Which of the 9 crystals that contain chlorine has a minimum direct gap of 0.979 eV, within 0.100 eV? To answer this, candidates were calculated one after another with PBEsol in VASP.

For each candidate the mean atomic mass is already available, and the values are listed below.

```
candidate    structure  mean atomic mass (u)
LiClO3            Pnma                    18
BaCl2            P-62m                    69
Na2TeBr3Cl3        R3m                    58
CsKHCl            P4mm                    52
K3BaSe2Cl       P4/mmm                    64
Cs2NaInCl6       Fm-3m                    62
K4ZnHgCl8           Pm                    50
Li2BrCl           Amm2                    32
Ba2AsCl           R-3m                    96
```

Among crystals that contain chlorine, earlier results show that a higher mean atomic mass generally goes with a smaller minimum direct gap. This trend guided the choice of candidates.

1. The search started with Na2TeBr3Cl3, yielding 2.365 eV.
2. With the result above the target, the search moved to BaCl2, whose mean atomic mass is higher at 69 u, and obtained 4.385 eV.
3. The result for BaCl2 moved away from the target, contrary to the rule of thumb, which indicates that the mean atomic mass is not the only factor. The search was nevertheless continued. Since the value was too high, Ba2AsCl was calculated next, its mean atomic mass of 96 u being higher. The result was 0.981 eV.

As the value lies within the tolerance, this is the crystal sought, found after three runs.